Searching among crystals of two elements for a prescribed effective electron mass

Among 12 crystals of two elements, a crystal with an effective electron mass of 0.524 mₑ within 0.030 mₑ is sought. The candidates are calculated one after another with LDA in CP2K. The following table lists the candidates together with their minimum direct gap, taken from earlier calculations.

| candidate | structure | minimum direct gap (eV) |
|---|---|---|
| SnO2 | rutile | 1.080 |
| BN | P-6m2 | 4.326 |
| SiGe5 | P2_1 | 0.733 |
| BP | P-6m2 | 0.687 |
| BN | zinc blende | 8.819 |
| Bi2O3 | Fd-3m | 2.290 |
| Si2C3 | I-4m2 | 1.594 |
| MoTe2 | P6_3/mmc | 1.048 |
| InF3 | ReO3 type | 4.224 |
| SiGe | P2_1/m | 0.598 |
| Sb2Se3 | Pnma | 0.732 |
| B2O3 | P3_121 | 6.622 |

Earlier results for crystals of two elements show that those with a larger minimum direct gap mostly have a larger effective electron mass. This trend was used to guide the choice of candidates.

The search is begun with SiGe, giving 0.250 mₑ.

The result lies below the target. Accordingly, Bi2O3, whose minimum direct gap of 2.290 eV is larger, is calculated next and gives 0.527 mₑ.

The target of 0.524 mₑ is reached within the tolerance, and the search was completed after two runs with this crystal.